Finding the biaxial strain in the (100) plane that gives Cd4Te3Se (Pmm2) the wanted density

Using Stillinger-Weber in LAMMPS, I search for the biaxial strain in the (100) plane at which the density of Cd4Te3Se (Pmm2) equals 6.17 g/cm³, within 0.02 g/cm³. For this question, I am limited to -4.5, -3, -1.5 and 0 %.

The first run, at -3 %, gives 6.07 g/cm³. My result is too low at this point. Since stretching a crystal usually lowers its density, the next setting should be -4.5 %. It gives 6.18 g/cm³. This result lies within the tolerance of the target value, so no further run is needed. Between the runs, an interpolation places exactly 6.17 g/cm³ at roughly -4.36 %.